The goal is a band gap of 1.247 eV, within 0.100 eV, and the candidates are 11 crystals that contain barium. Calculations with PBEsol in GPAW 26.7.0 are done for one candidate at a time. The calculations were performed on crystal structures previously relaxed with r2SCAN. Each candidate's mean atomic mass is already available and is shown in the table below.

| candidate | mean atomic mass (u) |
|---|---|
| BaPt5 (P6/mmm) | 185.46 |
| BaHgGeSe4 (Ama2) | 103.78 |
| BaMgTe2O7 (Ama2) | 48.08 |
| BaAu5 (P6/mmm) | 187.03 |
| BaSrHfSnO6 (P4/n) | 61.81 |
| Ba4SnPbO8 (Cmmm) | 71.66 |
| Ba2SnO4 (I4/mmm) | 65.34 |
| BaCu2O2 (I4_1/amd) | 59.28 |
| BaSr2Hf4PbO12 (I4/mmm) | 71.29 |
| Ba2PbBiO6 (C2/m) | 78.68 |
| BaSi2 (P6/mmm) | 64.50 |

For crystals that contain barium, earlier results indicate that the band gap is mostly smaller where the mean atomic mass is higher. The choice of candidates follows this trend.

The first candidate is Ba4SnPbO8, and its band gap comes out at 1.832 eV.

Since the value is too high, the next choice is BaHgGeSe4, with a higher mean atomic mass of 103.78 u. The result is 1.274 eV.

The result lies within the tolerance, which makes this the crystal the search set out to find.